Which of 15 crystals that contain indium has a longitudinal speed of sound of 6.688 km/s, within 0.200 km/s? We calculate the longitudinal speed of sound for one candidate at a time. Each run uses MACE-MPA-0+D3(BJ) in MACE. For all candidates, the mean atomic mass is known in advance. It is listed below.

```
candidate	mean atomic mass (u)
AlInCu2O4 (P-3m1)	42
Al2Ga2InSb5 (R3m)	92
AlGa3In2N6 (Cm)	46
Y2GaInO6 (R3)	46
In2SbP (P-4m2)	96
InSb (wurtzite)	118
ScAlIn2O6 (R3)	40
In2CdSe2S2 (C2)	81
AlIn3O6 (Cm)	47
YSc2In3N6 (C2/m)	51
YSc2In2N5 (Immm)	48
ZnIn4CdO8 (F-43m)	55
Y5Sc3In4N12 (I-4m2)	50
Al3In3Sb2As2P2 (Cm)	73
GaInP2 (P3m1)	62
```

Earlier data on crystals that contain indium help here. In these, the longitudinal speed of sound is mostly lower where the mean atomic mass is higher. This tells us which candidate to try.

Al3In3Sb2As2P2 is calculated first. Its longitudinal speed of sound is 4.679 km/s. This is too low. So we pick a crystal with a lower mean atomic mass: ScAlIn2O6, with 40 u. It gives 7.063 km/s. This is too high. So we pick a crystal with a higher mean atomic mass: AlGa3In2N6, with 46 u. It gives 6.566 km/s. The result is close enough to the target. This crystal is the answer.